# ZrTiPd2Si4 (Pm): adjusting biaxial strain in the (001) plane to reach a required in-plane stress

The task is to find the biaxial strain in the (001) plane at which ZrTiPd2Si4 (Pm) has an in-plane stress of -1.340 GPa, to within 0.300 GPa. Calculations with PET-OMat-S, run in UPET 0.3.1, are used for this. The admissible settings are -1.5, -0.75, +0.75 and +1.5 %, and no values between them are computed.

The search starts at +0.75 %. The result there is 1.306 GPa. So far the value is too high. It is known that more stretching needs more tensile stress. The search therefore moves to -0.75 %, with the result -1.497 GPa. Since this value is within the tolerance, no further run is needed. In total, the search took two runs. Linear interpolation between the runs places the exact value -1.340 GPa at roughly -0.666 %.